This section follows a search for the pressure that gives WMoSe2S2 (P-6m2) a minimum optical phonon frequency of 52 cm⁻¹, within 1 cm⁻¹, the minimum optical phonon frequency being calculated with PBE+D3(BJ) in VASP 6.6.1. At our disposal are runs at the settings 0, 2, 4, 6 and 8 GPa and at no others, and it is within this set that the answer has to be found.

Starting at 0 GPa, one obtains 33 cm⁻¹. The search began at an end of the available settings, where the result proved too low. With every remaining option on the opposite side, the natural next step was 4 GPa, and it produced 44 cm⁻¹.

Drawing a straight line through the last two points, one expects the target near 6.9 GPa. The run at 6 GPa, the nearest setting to this, yields 48 cm⁻¹. Taking the last two results as lying on a straight line gives an estimate of about 8.0 GPa for the target. The closest setting available is 8 GPa, where the calculation gives 52 cm⁻¹. With this value inside the tolerance, the search comes to an end.